In this exercise, the volume per atom of 9 crystals that contain scandium is calculated candidate by candidate with PET-OMAD-S in UPET, until one is found at 12.61 Å³ within 0.30 Å³. For all candidates, the mean atomic mass is known in advance. The values are as follows.

```json
[
  {"candidate": "ScNb3Re2", "structure": "Imm2", "mean atomic mass (u)": 116.0},
  {"candidate": "ScAu4", "structure": "I4/m", "mean atomic mass (u)": 166.6},
  {"candidate": "YSc2", "structure": "R-3m", "mean atomic mass (u)": 59.6},
  {"candidate": "Y2Sc2InN5", "structure": "I4/mmm", "mean atomic mass (u)": 45.3},
  {"candidate": "YSc2In2N5", "structure": "Cmcm", "mean atomic mass (u)": 47.8},
  {"candidate": "Sc4Ni3PdSb4", "structure": "P-43m", "mean atomic mass (u)": 79.1},
  {"candidate": "ScInN2", "structure": "P-3m1", "mean atomic mass (u)": 46.9},
  {"candidate": "ScInN2", "structure": "Cmmm", "mean atomic mass (u)": 46.9},
  {"candidate": "ScZrCo4Si4", "structure": "Cmmm", "mean atomic mass (u)": 48.4}
]
```

Among crystals that contain scandium, a higher mean atomic mass has mostly gone together with a larger volume per atom in earlier results. We use this tendency to choose among the candidates.

For YSc2, the first candidate, the volume per atom is found to be 25.91 Å³.

Since the value is too high, the next candidate should have a lower mean atomic mass. We choose Y2Sc2InN5 (45.3 u), which gives 12.78 Å³.

The calculation for Y2Sc2InN5 gives 12.78 Å³, within the tolerance of the target, and the search is complete after two runs.